# Finding the strain along [111] under uniaxial stress that gives ZnTe (zinc blende) a target phonon-limited hole mobility at 300 K across the stress

To find the strain along [111] under uniaxial stress that brings the phonon-limited hole mobility at 300 K across the stress of ZnTe (zinc blende) to 336.65 cm²/(V s) (within 8.00 cm²/(V s)), I ran a series of PBEsol calculations in Quantum ESPRESSO 7.5. The mobility also draws on other calculations: HSE06 bands from VASP, and GGA electron–phonon couplings from Quantum ESPRESSO. For this I'm restricted to runs at 0, +1, +2 and +3 %.

My first run was at 0 %, which gives 167.15 cm²/(V s).

A run at one limit of the range gave a value that is too low. The search can only move inward from there. Next comes +1 %, with a result of 233.55 cm²/(V s).

Linearly, the last two runs point to about +2.6 %. I used +3 %, the nearest available setting, which comes out at 332.47 cm²/(V s).

That meets the target within the tolerance, after three runs.